## Which of the films that contain tantalum has the ionisation energy we want

We look for a crystal with an ionisation energy of 7.181 eV, within 0.090 eV, among 11 films that contain tantalum, calculating one candidate after another with PBE in GPAW 26.7.0. For each candidate, the mean nearest-neighbour distance has already been calculated. Those values are as follows.

```json
[
  {"candidate": "LaTiTaO6(11-20)", "crystal structure": "P312", "film": "5.3 Å", "mean nearest-neighbour distance (Å)": 1.914},
  {"candidate": "Ta2AsP(010)", "crystal structure": "Imm2", "film": "3.4 Å", "mean nearest-neighbour distance (Å)": 2.465},
  {"candidate": "Ta2O5(010)", "crystal structure": "Pmmn", "film": "19.7 Å", "mean nearest-neighbour distance (Å)": 1.929},
  {"candidate": "TaNbAsP(010)", "crystal structure": "Imm2", "film": "3.4 Å", "mean nearest-neighbour distance (Å)": 2.458},
  {"candidate": "TaAlO4(110)", "crystal structure": "C2/m", "film": "7.2 Å", "mean nearest-neighbour distance (Å)": 1.808},
  {"candidate": "Ba2YTaO6(110)", "crystal structure": "Fm-3m", "film": "12.0 Å", "mean nearest-neighbour distance (Å)": 2.172},
  {"candidate": "TaTlS3(010)", "crystal structure": "Pnma", "film": "3.5 Å", "mean nearest-neighbour distance (Å)": 2.408},
  {"candidate": "TaNbSe3(010)", "crystal structure": "P2_1/m", "film": "5.2 Å", "mean nearest-neighbour distance (Å)": 2.534},
  {"candidate": "TaNO(001)", "crystal structure": "P2_1/c", "film": "5.1 Å", "mean nearest-neighbour distance (Å)": 1.928},
  {"candidate": "YTaO4(010)", "crystal structure": "C2/c", "film": "16.6 Å", "mean nearest-neighbour distance (Å)": 1.957},
  {"candidate": "LaTi2TaO8(100)", "crystal structure": "I-4m2", "film": "7.1 Å", "mean nearest-neighbour distance (Å)": 1.878}
]
```

Previous results for films that contain tantalum suggest a useful rule: where the mean nearest-neighbour distance is larger, the ionisation energy is mostly lower. The search makes use of this.

First up is TaTlS3(010): its ionisation energy comes out at 6.373 eV.

The result falls short, pointing to a crystal with a smaller mean nearest-neighbour distance. We take Ba2YTaO6(110), at 2.172 Å, and obtain 5.207 eV.

The result for Ba2YTaO6(110) is further from the target than before, against the rule of thumb, which means the mean nearest-neighbour distance does not tell the whole story. The search goes on regardless. To bring the value up, the next choice has a smaller mean nearest-neighbour distance: TaAlO4(110), at 1.808 Å, giving 7.197 eV.

With that result, the search has found its crystal, after three runs.